A mean nearest-neighbour distance of 1.71 Å, within 0.03 Å, is to be found among 12 crystals that contain phosphorus. Calculations with PET-OMAD-S in UPET are carried out for one candidate at a time.

Values of the mean atomic mass, known beforehand for every candidate, are collected in the following table.

| candidate | mean atomic mass (u) |
|---|---|
| AlGa3P4 (Cm) | 45 |
| Al4SbP2N (Pmm2) | 38 |
| Ta2NbP3 (P-6m2) | 91 |
| NaPF6 (Fm-3m) | 21 |
| MgGaP2C2 (Pmm2) | 30 |
| MgGeSbP (R3m) | 62 |
| Mg2PbPBr3 (P4/mmm) | 75 |
| Ga3SbAsP (Cm) | 73 |
| ScCdPS (R3m) | 55 |
| ZnInPS (R3m) | 61 |
| CdGeAs4P2 (P-6m2) | 68 |
| GaIn3SbP3 (Pm) | 79 |

For crystals that contain phosphorus, a higher mean atomic mass has mostly been found to go with a larger mean nearest-neighbour distance in earlier results, and the choice of the next candidate is guided accordingly. A value of 2.35 Å results for AlGa3P4, the first candidate. The value is too high. The next candidate is therefore NaPF6, whose mean atomic mass is lower, at 21 u, and for which 1.71 Å is obtained. After two runs, NaPF6 is found to meet the target, with 1.71 Å.